## Finding the pressure at which B6P (R-3m) has a desired mean nearest-neighbour distance

The aim was to find the pressure at which B6P (R-3m) attained a mean nearest-neighbour distance of 1.7593 Å within 0.0007 Å. Calculations were performed with PBE in VASP. Only the settings 0, 1.5, 3 and 4.5 GPa were available for the calculations.

The search began at 0 GPa, which gave 1.7688 Å. The result was too high, so the next setting was taken on the side indicated by the relation that pressure usually brings the atoms closer together. 1.5 GPa was then calculated, giving 1.7642 Å.

A linear estimate based on the last two runs gave about 3.1 GPa, and the next calculation was made at the nearest setting, 3 GPa. It gave 1.7597 Å. The target of 1.7593 Å was thus met within the tolerance, and no further runs were made.